**Screening of crystals of space group C2/c that contain oxygen for a target band gap**

A band gap of 2.69 eV, to within 0.20 eV, is sought among 9 crystals of space group C2/c that contain oxygen. One candidate at a time is calculated with PBE in CP2K. The crystal structures were relaxed beforehand with PBEsol. For each candidate, the mean atomic mass is available in advance, as shown below.

| candidate | mean atomic mass (u) |
|---|---|
| Ba2TeO5 | 60.3 |
| Ge2SnO6 | 40.0 |
| CaZnSi2O6 | 25.8 |
| CsSbO2 | 71.7 |
| MgSiO3 | 20.1 |
| Sr2TeO5 | 47.9 |
| Mg2Te3O8 | 43.0 |
| FeTeO4F | 38.1 |
| Cu2PbO2 | 73.3 |

Earlier results for crystals of space group C2/c that contain oxygen show that a higher mean atomic mass mostly goes with a smaller band gap. This is used to guide the choice of candidates. The search is begun with FeTeO4F, for which 0.22 eV is obtained. Since the result is too low, a lower mean atomic mass is required. The candidate MgSiO3 (20.1 u) gives 4.69 eV. A straight line through the last two results puts the target at a mean atomic mass of about 28.2 u. Of the remaining candidates, CaZnSi2O6 comes nearest (25.8 u) and gives 4.24 eV. On the basis of the results obtained and the rule by which the search was guided, the wanted crystal is expected to have a mean atomic mass between 25.8 u and 38.1 u. No untried candidate falls within this range, and the search is therefore closed without a match. The closest result, 4.24 eV, was obtained for CaZnSi2O6.